Using PET-OMat-S in UPET 0.3.1, we looked for the biaxial strain in the (10-10) plane at which the in-plane stress of Mg2Pt (P6_222) comes to 1.43 GPa, allowing a deviation of 0.30 GPa. Calculations are available only at -2, -1, +1 and +2 %, so the answer is limited to these settings.

A first calculation at +2 % yields 2.63 GPa. The value so far is too high, and since more stretching needs more tensile stress, the next run moved to −1 %, which gave −1.54 GPa. From a straight line through the two latest points, the target should lie at about +1.1 %. The closest setting, +1 %, gives 1.36 GPa. This lies within the tolerance around the target of 1.43 GPa, so the search ends after three runs.